Task: among 16 crystals of three elements, identify one whose maximum zone-centre phonon frequency without LO shift is 345 cm⁻¹ to within 20 cm⁻¹. The maximum zone-centre phonon frequency without LO shift is obtained with PBE calculations in the unnamed code, one crystal at a time.

From earlier calculations, the mean nearest-neighbour distances of the candidates are as follows.

| candidate | structure | mean nearest-neighbour distance (Å) |
|---|---|---|
| HfPdO3 | R-3 | 2.085 |
| MgCdTe2 | P3m1 | 2.834 |
| Nb2CN | R-3m | 2.206 |
| BSbP2 | P3m1 | 2.168 |
| Ti2MnCo | P4/mmm | 2.563 |
| In2SbP | P3m1 | 2.661 |
| LiAuS | Fddd | 2.410 |
| Rb2BrF | P4/mbm | 2.965 |
| AgAu2Pd | F-43m | 2.822 |
| MgGeO3 | R-3 | 1.921 |
| ZnCdAs4 | F222 | 2.530 |
| GeSnC6 | P-42m | 1.773 |
| Y6AlN7 | C2/m | 2.333 |
| CoWSi4 | P4/mmm | 2.358 |
| LiBiO3 | R-3c | 1.967 |
| ZrSiO4 | Cmmm | 1.866 |

Earlier results suggest that, for crystals of three elements, a larger mean nearest-neighbour distance usually comes with a lower maximum zone-centre phonon frequency without LO shift, so we choose accordingly.

Candidate 1 is ZrSiO4, with a maximum zone-centre phonon frequency without LO shift of 813 cm⁻¹. The value is too high. Moving to a larger mean nearest-neighbour distance, ZnCdAs4 (2.530 Å) gives 245 cm⁻¹. The linear estimate for the mean nearest-neighbour distance is about 2.413 Å. The nearest candidate left is LiAuS (2.410 Å), giving 341 cm⁻¹. That matches the target within the tolerance, and the search is complete after three runs.